**Selecting one of the crystals that contain indium by its maximum zone-centre phonon frequency without LO shift**

Which of 9 crystals that contain indium has a maximum zone-centre phonon frequency without LO shift of 543.83 cm⁻¹, within 20.00 cm⁻¹? The maximum zone-centre phonon frequency without LO shift is calculated for one candidate at a time with PET-MAD-S 1.6 in UPET. Known mean nearest-neighbour distances from earlier calculations, one per candidate:

| candidate | structure | mean nearest-neighbour distance (Å) |
|---|---|---|
| Sc2AlIn2N5 | Imm2 | 2.1857 |
| InF3 | ReO3 type | 2.0660 |
| LaIn2Sn | P4/mmm | 3.3227 |
| GaIn3Ag3Sb | Pm | 2.8071 |
| In5As4P | Imm2 | 2.6092 |
| AlGaIn2S4 | I-42m | 2.4656 |
| GaIn2As2P | I-4m2 | 2.5212 |
| InSn3 | Cu3Au type | 3.3616 |
| In2CS | P3m1 | 2.2754 |

Earlier results for crystals that contain indium show that those with a larger mean nearest-neighbour distance mostly have a lower maximum zone-centre phonon frequency without LO shift. This guides the choice.

The first candidate is Sc2AlIn2N5, with a maximum zone-centre phonon frequency without LO shift of 689.71 cm⁻¹. This is too high, so the next candidate has a larger mean nearest-neighbour distance: GaIn2As2P, at 2.5212 Å. It gives 310.46 cm⁻¹. By a linear estimate, the target corresponds to a mean nearest-neighbour distance of about 2.3148 Å. The next candidate is In2CS, nearest at 2.2754 Å, which gives 549.73 cm⁻¹. This crystal is the match, and the search concludes.